# Shear modulus among crystals of four elements

Exercise: which of 8 crystals of four elements has a shear modulus of 27.45 GPa, within 0.70 GPa? The shear modulus is calculated one candidate at a time with Stillinger-Weber in LAMMPS. Earlier calculations give the following values of mean nearest-neighbour distance for the candidates.

| candidate | mean nearest-neighbour distance (Å) |
|---|---|
| Cd6Te2Se3S (Cm) | 2.6166 |
| Zn3CdTe2Se2 (Fmm2) | 2.5434 |
| ZnCd3TeSe3 (Amm2) | 2.5637 |
| ZnCd6Te6Se (Cm) | 2.7100 |
| Zn2CdHgTe4 (R3m) | 2.6893 |
| ZnCd3SeS3 (Amm2) | 2.4543 |
| Zn2HgSeS2 (Cm) | 2.4063 |
| Zn2Cd3SeS4 (R3m) | 2.4479 |

The choice is guided by a trend seen in earlier results for crystals of four elements: a larger mean nearest-neighbour distance mostly comes with a lower shear modulus.

We begin with Zn2HgSeS2 and obtain 28.87 GPa. The value exceeds the target, so the choice moves to a larger mean nearest-neighbour distance. Zn2Cd3SeS4 (2.4479 Å) gives 37.55 GPa. Zn2Cd3SeS4 does not follow the expected trend, and its result lies further from the target. Factors other than the mean nearest-neighbour distance play a part. We continue. Since the value was above the target, we chose a crystal with a larger mean nearest-neighbour distance. The choice was Cd6Te2Se3S, at 2.6166 Å, which gave 27.29 GPa. This crystal is the one sought, and the search ends.